Using UPET 0.3.1 at the PET-MAD-S 1.6 level, we search for the biaxial strain in the (001) plane that brings the mean nearest-neighbour distance of Sr2ZnN2 (I4/mmm) to 2.0967 Å within 0.0008 Å. The accessible settings are limited to 0, +0.75, +1.5 and +2.25 %.

A first calculation at 0 % returns 2.1082 Å.
Here the first setting, taken from one end of the range, gave too high a result. Consequently, the search moves to +1.5 %, which gives 2.0972 Å.
This value is within the tolerance, and the search stops here after two runs.